This search aims to identify, among 13 crystals that contain cobalt, one whose formation energy equals -2.20 eV/atom within 0.03 eV/atom. The formation energy of each candidate is computed individually with PBEsol in VASP. For each candidate, the mean nearest-neighbour distance has already been calculated. The values are as follows.

| candidate | structure | mean nearest-neighbour distance (Å) |
|---|---|---|
| Fe2CoRh | Heusler | 2.50 |
| CoAuSn2 | P-3m1 | 2.60 |
| CoNiSn8 | C222 | 2.67 |
| Co3GeSnS2 | R-3m | 2.27 |
| KNa2CoF6 | Fm-3m | 2.19 |
| Hf3CoRu2B3 | Amm2 | 2.34 |
| Co2NiPt | P4mm | 2.44 |
| Al2Co5Cu | P3m1 | 2.43 |
| InCo4Bi | P-6m2 | 2.47 |
| TaNb2Co3SiGe2 | Amm2 | 2.44 |
| Co2PtIr | C2/m | 2.58 |
| Co2Ni2IrSi10 | R3m | 2.30 |
| FeCoNi | Imm2 | 2.44 |

For crystals that contain cobalt, the formation energy is mostly higher where the mean nearest-neighbour distance is larger, according to earlier results. This relation informs the selection.

For CoAuSn2, the first candidate, the result is -0.19 eV/atom. Because the result lies above the target, the choice falls on a crystal with a smaller mean nearest-neighbour distance, namely KNa2CoF6 (2.19 Å). The calculated value is -2.22 eV/atom. This crystal is therefore the one sought, and the search ends here.